### Crystals that contain platinum: looking for a suitable Young's modulus

Among 15 crystals that contain platinum, the aim was to find one whose Young's modulus is 154 GPa, give or take 8 GPa. Each candidate was calculated in turn with PET-OMAD-S, using UPET 0.3.1.

For each candidate, the volume per atom is known from earlier work, and I've listed it below.

```json
[
  {"candidate": "La2CdPtGe2 (P-6m2)", "volume per atom (Å³)": 23.49},
  {"candidate": "Ga3CdPt2 (Pn-3m)", "volume per atom (Å³)": 18.42},
  {"candidate": "AlCuPt2 (P4/mmm)", "volume per atom (Å³)": 13.60},
  {"candidate": "Ag3Pt (Cu3Au type)", "volume per atom (Å³)": 16.06},
  {"candidate": "Ti2Pt2SiGe (P-4m2)", "volume per atom (Å³)": 16.93},
  {"candidate": "PtIr3 (Cu3Au type)", "volume per atom (Å³)": 14.25},
  {"candidate": "SrPt2Si (P6_222)", "volume per atom (Å³)": 19.82},
  {"candidate": "Ta5Pt3Si8 (Pm)", "volume per atom (Å³)": 14.93},
  {"candidate": "InTlPt (half-Heusler)", "volume per atom (Å³)": 22.51},
  {"candidate": "ZrPtSi (half-Heusler)", "volume per atom (Å³)": 18.68},
  {"candidate": "TaPt2W5 (P-4m2)", "volume per atom (Å³)": 15.72},
  {"candidate": "HfPtSi2 (Pmn2_1)", "volume per atom (Å³)": 15.21},
  {"candidate": "ZrPtSi2 (Pmn2_1)", "volume per atom (Å³)": 15.44},
  {"candidate": "Pt6GeSb (I4mm)", "volume per atom (Å³)": 15.81},
  {"candidate": "PtSn3S8 (R-3m)", "volume per atom (Å³)": 22.41}
]
```

Past results for crystals that contain platinum show the volume per atom and Young's modulus moving in opposite directions for the most part, with a larger volume per atom generally meaning a lower Young's modulus. That shaped the order of the search. First up was Pt6GeSb, at 99 GPa. Since the result is below the target, I picked AlCuPt2, whose volume per atom is smaller, at 13.60 Å³. It came out at 223 GPa. A linear estimate from the last two points suggests a volume per atom of roughly 14.83 Å³. The closest remaining candidate is Ta5Pt3Si8 at 14.93 Å³, which gave 155 GPa. So this is the crystal in question, and the search ended after three runs.